# The volume per atom of Mg2ZnCdSe4 (Pm) as a function of strain along [100] under uniaxial stress

The task is to find the strain along [100] under uniaxial stress that brings the volume per atom of Mg2ZnCdSe4 (Pm) to 27.44 Å³ within 0.02 Å³. To this end, calculations were performed with revPBE in SIESTA 5.4.2. The runs are restricted to -2, -1, 0, +1 and +2 %, and no other settings are available.

The initial run was made at 0 % and produced 27.56 Å³.

The value obtained so far is too high. Since stretching a crystal usually gives it more volume, the next run was made at −1 %, which gives 27.44 Å³.

This value agrees with the target of 27.44 Å³ within the tolerance, and the search ends here.